At which biaxial strain in the (111) plane does FeSi (P2_13) have a minimum optical phonon frequency of 207 cm⁻¹? A deviation of up to 1 cm⁻¹ is accepted. The search uses PBEsol calculations run in GPAW. Calculations can be performed at -1, 0, +1 and +2 % and at no other setting.

The search starts at +2 %. The result is 202 cm⁻¹.

The first run used a setting at one end of the range. Its result was too low. Only settings on one side now remain. The next run uses +1 %. It gives 207 cm⁻¹. This value is within the tolerance around the target of 207 cm⁻¹. The search is complete after two runs.